The aim was to find the biaxial strain in the (110) plane that brings the density of CaF2 (fluorite) to 3.19 g/cm³, within 0.01 g/cm³. I calculated it with SCAN+rVV10 in VASP 6.6.1. Calculations are possible at -3, -1.5, 0, +1.5 and +3 % only, and at no other setting.

At 0 %, the first run gives 3.24 g/cm³.

So far the value is too high. Since stretching a crystal usually lowers its density, I moved to +3 %, which gives 3.14 g/cm³.

A straight line through the last two runs reaches the target at about +1.5 %. The nearest setting available is +1.5 %, which gives 3.19 g/cm³.

This is within the tolerance, so I ended the search here.